Target: an electronic permittivity of 5.00 within 0.10. Candidates: 11 crystals of space group P2_1/c that contain oxygen. Calculations: PBEsol, the unnamed code, one at a time. The band gap of each candidate is known from earlier calculations:

```
candidate  band gap (eV)
CO2                  6.3
SiO2                 5.6
GeO2                 3.1
ZrO2                 3.6
TiSiO4               1.5
ZrSiO4               2.6
HfO2                 4.0
SiGeO4               2.2
ScTaPb2O6            2.5
MgSc2GeO6            4.4
NbSbO4               2.1
```

Trend for crystals of space group P2_1/c that contain oxygen from earlier results: larger band gap, mostly lower electronic permittivity. The candidates are chosen accordingly.

The first candidate is CO2. Its electronic permittivity: 3.44.

The result falls short of the target. Next: MgSc2GeO6, whose band gap is smaller (4.4 eV). Result: 4.60.

The linear estimate for the band gap is about 3.7 eV, and of the remaining candidates ZrO2 comes nearest, with 3.6 eV. It gives 5.31.

Estimate (straight line, last two results): band gap of 3.9 eV. Remaining candidate closest to it: HfO2, 4.0 eV. Result: 4.95.

This crystal is the one sought, and the search ends.